Using VASP with r2SCAN, we calculate the ionisation energy of 11 films with (010) faces, one at a time, looking for a value of 8.482 eV within 0.100 eV. The geometries come from an earlier relaxation with PBE.

The table below lists the band gap of every candidate, taken from earlier calculations.

```
candidate       crystal structure                    film  band gap (eV)
BaSeS(010)                     Cc                   4.9 Å           2.01
SiGeO4(010)                  Cmmm                  12.4 Å           2.60
HfO2(010)                  P2_1/c                  10.4 Å           2.26
AlGaInP3(010)                Imm2                   4.0 Å           2.00
GeSe2(010)                   Fdd2                  16.1 Å           1.36
SnPb2SeS2(010)                 Cm                   6.4 Å           0.74
Pb6SeS5(010)                 C2/m                  19.2 Å           0.51
Zr2SnO6(010)                    –  8 Å, Sn at the surface           2.00
Pb3TeSe2(010)                C2/m                  13.4 Å           0.98
GaAlN2(010)                    Cm                   6.3 Å           2.66
TiO2(010)                    Pbca                   4.6 Å           3.71
```

In earlier results for films with (010) faces, crystals with a larger band gap have usually had a higher ionisation energy. The search makes use of this trend.

Our first candidate, SiGeO4(010), gives 8.174 eV. The result is below the target, so we move to a crystal with a larger band gap. We choose GaAlN2(010) (2.66 eV), which gives 6.110 eV. This result for GaAlN2(010) goes against the rule of thumb, moving away from the target. The band gap is evidently not the only factor, so the search goes on. Since the value is too low, we try TiO2(010), whose band gap is larger at 3.71 eV. The result is 8.481 eV. This crystal meets the requirement, so no further candidates need to be checked.